This section determines the pressure required for AlB3N4 (R3m) to reach a volume per atom of 9.749 Å³ within 0.020 Å³. All runs were performed in the unnamed plane-wave code at the rVV10 level. No settings other than 0, 0.5, 1 and 1.5 GPa are accessible in the calculations.

At 0 GPa, the first calculation yielded 9.913 Å³. Because pressure lowers the volume per atom, a result that is too high indicates on which side the next setting lies. 1 GPa was therefore run, giving 9.611 Å³. Joining the last two results by a straight line puts the target at roughly 0.54 GPa. At 0.5 GPa, the nearest available setting, the result was 9.753 Å³. With this result inside the tolerance, the search was concluded after three runs.